Finding the strain along [111] under uniaxial stress at which Si (diamond) reached the mean nearest-neighbour distance we wanted

We used UPET 0.3.1 with PET-OMat-S to work out which strain along [111] under uniaxial stress gave Si (diamond) a mean nearest-neighbour distance of 2.341 Å, allowing 0.002 Å either way. Only the settings -3, -2, -1 and 0 % are admissible for the calculations.

To begin with we ran at 0 %, and the result was 2.367 Å.
Since stretching a crystal usually moves its atoms apart, and our value was too high, we went to -2 % next. It came out at 2.340 Å.
That landed within the tolerance, which ended the search.
Between the runs, an interpolation put exactly 2.341 Å at roughly -1.93 %.